Task: find the share of O replaced by F at which the distance to the site's neighbours of TiSiO4 (Cmmm) reaches 1.872 Å, within 0.010 Å. Each run calculates the distance to the site's neighbours with PBEsol in Quantum ESPRESSO 7.5. Only the settings 0, 6.25, 12.5 and 25 % are available for runs.

Run 1 at 25 %: 2.096 Å.

The first run was made at an end of the range, and its value exceeds the target. This leaves settings on one side only, and 12.5 %, run next, gives 2.051 Å.

Not far enough yet. The run at 6.25 %, further in the same direction, gives 2.038 Å.

Since the last step fell short, the next run goes on to 0 % and gives 1.877 Å.

This is within the tolerance, so the search ends.